The question here is which of 12 crystals with the spinel structure that contain sulfur has a minimum optical phonon frequency of 95 cm⁻¹, within 3 cm⁻¹. We calculate the minimum optical phonon frequency for one candidate at a time with PBEsol in VASP 6.6.1. Known mean atomic mass of the candidates:

<table>
<tr><th>candidate</th><th>mean atomic mass (u)</th></tr>
<tr><td>La2MgS4</td><td>61</td></tr>
<tr><td>Y2CdS4</td><td>60</td></tr>
<tr><td>Mg2SiS4</td><td>29</td></tr>
<tr><td>Cr2CdS4</td><td>49</td></tr>
<tr><td>MgCr2S4</td><td>37</td></tr>
<tr><td>ZnIn2S4</td><td>60</td></tr>
<tr><td>Al2CdS4</td><td>42</td></tr>
<tr><td>In2CdS4</td><td>67</td></tr>
<tr><td>ZnAl2S4</td><td>35</td></tr>
<tr><td>Ga2CdS4</td><td>54</td></tr>
<tr><td>Lu2ZnS4</td><td>78</td></tr>
<tr><td>CaAl2S4</td><td>32</td></tr>
</table>

For crystals with the spinel structure that contain sulfur, earlier results suggest that the mean atomic mass and the minimum optical phonon frequency tend to move in opposite directions: a higher mean atomic mass mostly means a lower minimum optical phonon frequency. That guides which candidate to try. The first candidate, ZnIn2S4, gives 48 cm⁻¹. To bring the value up, we choose a crystal with a lower mean atomic mass, namely MgCr2S4 (37 u). The result is 117 cm⁻¹. Drawing a straight line through the last two points, the target should be near a mean atomic mass of 44 u. We take Al2CdS4 (42 u), the nearest one left, and get 96 cm⁻¹. The result falls inside the tolerance, so this crystal is the one we were after.